**Finding a target mean nearest-neighbour distance among crystals of space group R3m**

Among 11 crystals of space group R3m, we look for one that reaches a mean nearest-neighbour distance of 2.70 Å, within 0.03 Å, calculating each candidate with PET-MAD-S 1.6 in UPET.

The table below lists the mean atomic mass of each candidate, which is already known:

| candidate | mean atomic mass (u) |
|---|---|
| VSiC2 | 26 |
| AlGa4AsP4 | 50 |
| SiGeSn2O8 | 39 |
| Al4SbAs2P | 51 |
| Si3Ge | 39 |
| Mg5Te4S | 66 |
| Zn5Te3Se2 | 87 |
| Zr2Si3C5 | 33 |
| Si2GeN4 | 26 |
| Al2CS | 25 |
| CuSbTe2 | 110 |

Among crystals of space group R3m, a higher mean atomic mass mostly goes with a larger mean nearest-neighbour distance, as earlier results show. The search uses this to choose its candidates.

For VSiC2, the first candidate, the calculated mean nearest-neighbour distance is 1.90 Å. This is too low, so the next candidate has a higher mean atomic mass: Zn5Te3Se2, with 87 u. It gives 2.54 Å. The last two points, on a straight line, place the target near a mean atomic mass of 102 u. We choose CuSbTe2, whose mean atomic mass of 110 u comes closest, and obtain 2.69 Å. This crystal is therefore the one the search looks for.